## Candidates for a target volume per atom among crystals of space group Cmmm

Which of 15 crystals of space group Cmmm has a volume per atom of 13.195 Å³ within 0.300 Å³? Candidates are calculated one at a time with SevenNet-0 in SevenNet. The candidates and their known mean atomic mass values are as follows.

```
candidate   mean atomic mass (u)
Sr2Br2O                       70
MnCo2Pt5                     144
FeSnF4                        42
Mn2AlB2                       32
SnSiO4                        35
SiGeO4                        27
Mo5B6                         50
ZrGe3O8                       36
Hf3SnO8                       65
ZrTi2Pb3O9                    64
Ta4CN3                        97
Al6CoNiRu4                    57
NbSiO4                        31
LiTa2AgO6                     57
NbW3                         161
```

For crystals of space group Cmmm, earlier results show that those with a higher mean atomic mass mostly have a larger volume per atom. The next candidate is chosen on this basis.

The first candidate is ZrGe3O8, with a volume per atom of 10.662 Å³. The last value is too low. Moving to a higher mean atomic mass, the next candidate is Al6CoNiRu4, with 57 u. It gives 13.113 Å³. This crystal satisfies the requirement, so no further candidates are checked. Total: two runs.